### Biaxial strain in the (10-10) plane as a means to set the strain normal to the plane of La4Zr3O12 (R-3)

The question is at which biaxial strain in the (10-10) plane the strain normal to the plane of La4Zr3O12 (R-3) reaches -1.105 %, within 0.100 %. Calculations with PBE in VASP answer it. The calculations cover only the settings -1.6, -0.8, +0.8 and +1.6 %.

The first run, at -0.8 %, gives 0.605 %. The result so far is too high. Since a crystal that is stretched in a plane usually gets thinner across it, the next setting is +0.8 %. It gives -0.590 %. A linear estimate from the last two runs puts the target near +1.49 %. The closest available setting is +1.6 %, which gives -1.165 %. That is within the tolerance, so no further run is needed.